**Screening films that contain germanium for a target electron affinity**

Out of 10 films that contain germanium, one is sought whose electron affinity equals 4.202 eV within 0.040 eV. The electron affinity is computed candidate by candidate with PBE+D3(BJ) in VASP. Before these calculations, all structures had been relaxed with PBE.

The band gap of every candidate is known from earlier calculations. The following table collects these values.

| candidate | crystal structure | film | band gap (eV) |
|---|---|---|---|
| Ge2N2O(010) | Cmc2_1 | 8.8 Å | 1.554 |
| SnGeSiC(11-20) | P3m1 | 7.5 Å | 0.158 |
| ZnGeP2(110) | I-42d | 3.9 Å | 1.321 |
| Al8SiGeC4(11-20) | – | 7 Å, Ge at the surface | 0.272 |
| GeO2(0001) | P3_221 | 9.6 Å | 3.449 |
| Ge5Sn5H4(110) | – | 11 Å, H-capped, H at the surface | 0.329 |
| Ge2SnPb(11-20) | P3m1 | 4.5 Å | 0.375 |
| SiGeO4(100) | P-42_1m | 8.7 Å | 2.897 |
| Si2GeSn3(010) | Imm2 | 8.6 Å, H-capped | 0.181 |
| Si3GeC2(100) | Imm2 | 9.7 Å | 0.548 |

The choice among candidates rests on a trend seen earlier for films that contain germanium. There, a larger electron affinity mostly accompanies a larger band gap.

1. The first candidate is Si2GeSn3(010). Its electron affinity comes out as 4.067 eV.
2. Since the result is too low, a candidate with a larger band gap is chosen. Si3GeC2(100) has a band gap of 0.548 eV and gives 4.688 eV.
3. A straight line through the last two results puts the target at a band gap of about 0.261 eV. Of the remaining candidates, Al8SiGeC4(11-20) comes nearest, with 0.272 eV. It gives 3.901 eV.
4. Fitting a straight line through the last two results points to a band gap of about 0.378 eV. Ge2SnPb(11-20) is the closest candidate left, at 0.375 eV, and gives 4.214 eV.

This crystal is therefore the one sought, and the search ends.